Which of the crystals that contain tantalum meets a target formation energy

Target: a formation energy of -0.30 eV/atom, within 0.06 eV/atom. Candidates: 12 crystals that contain tantalum. Method: r2SCAN in the unnamed plane-wave code, one calculation per candidate.

For every candidate, earlier calculations provide the mean nearest-neighbour distance, listed below.

| candidate | structure | mean nearest-neighbour distance (Å) |
|---|---|---|
| TaNb2C3 | Immm | 2.2284 |
| Ta3NbC4 | P4/mmm | 2.2226 |
| TaSi2 | P6_222 | 2.5663 |
| TaCoSi2 | Pmmm | 2.5695 |
| ZrTaCu2 | P-6m2 | 2.7803 |
| ZrTa | CsCl type | 2.9739 |
| K2TaVO6 | P4/mmm | 2.0759 |
| Hf2TaWN2 | P4mm | 2.2515 |
| HfTa3CN3 | Amm2 | 2.1899 |
| Ta8Ni3Pt | Ibam | 2.5506 |
| Ti3TaSi8 | Cm | 2.4901 |
| Ta2NbN3 | P-6 | 2.0787 |

Earlier results for crystals that contain tantalum show that those with a larger mean nearest-neighbour distance mostly have a higher formation energy, which helps guide the choice.

For the first candidate, TaCoSi2, the calculated formation energy is -0.13 eV/atom. Above target. Next is Ti3TaSi8, chosen for its smaller mean nearest-neighbour distance (2.4901 Å), and it gives -0.49 eV/atom. Using a linear estimate, a mean nearest-neighbour distance of about 2.5320 Å should hit the target. The best match left is Ta8Ni3Pt, with 2.5506 Å, and its result is -0.31 eV/atom. That is a match, which ends the search after three runs.